Tuning the volume per atom of In2AsP (P-4m2) by pressure

For In2AsP (P-4m2), we seek the pressure at which the volume per atom equals 26.3 Å³ within 0.1 Å³, using PBE calculations in VASP 6.6.1. For reference, the available settings are 0, 1, 2 and 4 GPa, and no others.

The first run, at 0 GPa, gives 28.0 Å³. The value so far is too high. Since pressure lowers the volume per atom, the next run moves to 2 GPa, which gives 27.0 Å³. A linear estimate from the last two runs puts the target near 3.4 GPa. The closest setting that can be used is 4 GPa, and it gives 26.2 Å³. The value is now close enough to 26.3 Å³, and the search ends after three runs.